Among 14 crystals that contain copper, find one with a mean nearest-neighbour distance of 1.940 Å (tolerance 0.030 Å). Calculations: MACE-MPA-0 in MACE, one candidate per run.

The table gives the mean atomic mass, known beforehand for all candidates.

| candidate | structure | mean atomic mass (u) |
|---|---|---|
| AlNiCu2 | Heusler | 53.2 |
| CdCu2GeTe4 | P1 | 102.8 |
| Al2CuRh | P2/m | 55.1 |
| Co2NiCu | P-6m2 | 60.0 |
| MgAl3GaCuO8 | R3m | 26.2 |
| ZnCu2GeTe4 | Ama2 | 96.9 |
| AlCu2Mo | P4/mmm | 62.5 |
| CdCu2SnO4 | P4mm | 52.8 |
| NiCu | Fdd2 | 61.1 |
| CaZnCu4 | P-6m2 | 59.9 |
| CuGeO2 | P3m1 | 42.0 |
| Cu2AgSb | P3m1 | 89.2 |
| Ni2Cu | P-3m1 | 60.3 |
| Zr2CuSe4 | spinel | 80.3 |

Among crystals that contain copper, those with a higher mean atomic mass have mostly had a larger mean nearest-neighbour distance in earlier results. That guides which candidate to try.

NiCu goes first and gives a mean nearest-neighbour distance of 2.498 Å. Too high. A lower mean atomic mass should help, so MgAl3GaCuO8 (26.2 u) comes next and yields 1.945 Å. This crystal fits, so the search stops.